Screening crystals that contain iron for mean nearest-neighbour distance

Which of 15 crystals that contain iron has a mean nearest-neighbour distance of 2.49 Å, to within 0.03 Å? The mean nearest-neighbour distance is obtained candidate by candidate from PBEsol calculations in GPAW.

Already known for all candidates is the mean atomic mass, shown in the table below.

| candidate | mean atomic mass (u) |
|---|---|
| FeHSe2 (Pnma) | 53.7 |
| Fe3RuPb4 (R3) | 137.2 |
| AlFe2B2 (Cmmm) | 32.1 |
| MgFe2O4 (I4_1/amd) | 28.6 |
| FeCoSn2 (P6/mmm) | 88.0 |
| MnFe3 (Cmmm) | 55.6 |
| FeCo2O4 (spinel) | 34.0 |
| FeSbTe2S2 (P-6m2) | 82.8 |
| Fe2CoNi (Pmmm) | 57.3 |
| Fe2CoPd (Cmcm) | 69.3 |
| Fe3N (P6_322) | 45.4 |
| FeCo8Se8 (Fm-3m) | 68.2 |
| ZrFe6Si3Ge3 (P3m1) | 56.0 |
| Be2Fe (P6_3/mmc) | 24.6 |
| BaFe2SbP (I4mm) | 80.4 |

In earlier work on crystals that contain iron, crystals with a higher mean atomic mass were mostly found to have a larger mean nearest-neighbour distance. The search uses this tendency to select candidates. For the first candidate, ZrFe6Si3Ge3, the calculation gives 2.44 Å. This is too low, so a crystal with a higher mean atomic mass is taken next: Fe2CoNi, whose mean atomic mass is 57.3 u. It gives 2.48 Å. This crystal is therefore the one sought, and the search ends.